To find which of 8 crystals of space group Cm reaches a band gap of 2.010 eV within 0.080 eV, the candidates are calculated one after another with SIESTA at the vdW-DF-cx level. The geometries entering these calculations stem from an earlier relaxation with rVV10. The table below gives the mean atomic mass of each candidate, which is known beforehand.

| candidate | mean atomic mass (u) |
|---|---|
| AlGa2BN4 | 29.2 |
| HfVPd3Te10 | 121.6 |
| Ge3Sn5O8 | 58.7 |
| Mg3GeO4 | 26.2 |
| Cu3GeO4 | 40.9 |
| HfVPd3S10 | 58.0 |
| GeSn3O4 | 61.6 |
| HfVPd3Se10 | 89.2 |

Earlier results for crystals of space group Cm show that those with a higher mean atomic mass mostly have a smaller band gap, and this trend guided the choice of candidates.

1. Calculated first, HfVPd3S10 has a band gap of 0.000 eV.
2. Too low a result leads next to Mg3GeO4, whose mean atomic mass of 26.2 u is lower, and the calculation gives 2.014 eV.

The calculation for Mg3GeO4 gives 2.014 eV, which meets the target, so two runs suffice.